The goal is to find, among 9 crystals of space group I-42d, a crystal with a band gap of 7.3 eV. A deviation of 0.1 eV is accepted. The band gap of each candidate is computed separately with PW91 in VASP 6.6.1.

The table below gives the volume per atom of each candidate, taken from earlier calculations.

| candidate | volume per atom (Å³) |
|---|---|
| InAgSe2 | 28.93 |
| LiBO2 | 7.33 |
| AgGaS2 | 22.08 |
| LiGaS2 | 20.46 |
| NaGaS2 | 23.61 |
| GaAgSe2 | 25.72 |
| SiS2 | 23.04 |
| GaAgTe2 | 31.60 |
| SiTe2 | 35.27 |

Among crystals of space group I-42d, a larger volume per atom mostly goes with a smaller band gap. The search uses this rule to choose the next candidate. The calculation for GaAgTe2 comes first. It yields 0.2 eV. This is too low. A crystal with a smaller volume per atom is next: LiBO2, with 7.33 Å³. It gives 7.3 eV. This crystal fulfils the target of 7.3 eV. The search is complete.